For Al2AsP (P3m1), the aim is a volume per atom of 21.872 Å³ within 0.030 Å³. The pressure is varied, and each setting is calculated with PET-OMat-S in UPET. We were able to run the calculations at 0, 0.5, 1, 1.5 and 2 GPa, and at no other settings.

Starting at 0 GPa, we obtain 22.166 Å³.

Because pressure lowers the volume per atom, a result that is too high tells us which side of the range to try next. We therefore choose 0.5 GPa and obtain 22.020 Å³.

From a straight line through the latest two values, the target falls at roughly 1.01 GPa. Running the nearest setting, 1 GPa, gives 21.878 Å³.

This is within the tolerance of the target, so the search ends here.